The question addressed here is which strain along [100] under uniaxial stress yields a volume per atom of 18.04 Å³ for Ni2AsBr (P-4m2), within 0.02 Å³. It is answered by WC calculations in SIESTA. Runs can be carried out at 0, +1.2, +2.4 and +3.6 % and at no other settings.

Starting at 0 %, the calculation yields 17.80 Å³. Because stretching a crystal usually gives it more volume, and the current value is too low, the search was moved to +1.2 %. There, 17.92 Å³ was obtained.

A straight line through the last two results reaches the target at about +2.4 %. The nearest available setting, +2.4 %, gives 18.04 Å³. This meets the target: at +2.4 %, 18.04 Å³ is obtained.